We want to find the strain along [0001] under uniaxial stress at which InSe (R3m) has a band gap of 0.48 eV, to within 0.01 eV. The calculations are done with PW91 in VASP 6.6.1. The crystal structures had been relaxed with PBE+D3(BJ) before these calculations. No settings other than 0, +1, +2 and +3 % can be used for a run.

At 0 %, the first calculation gives 0.27 eV.

Because the opening run was made at an extreme setting and already gave a value that is too low, the search can only move in one direction. We continue with +1 %, which yields 0.34 eV.

A straight line through the two latest points gives about +3.0 %. We run the nearest available setting, +3 %, and get 0.48 eV.

With this, the target of 0.48 eV is met within the tolerance, and the search stops.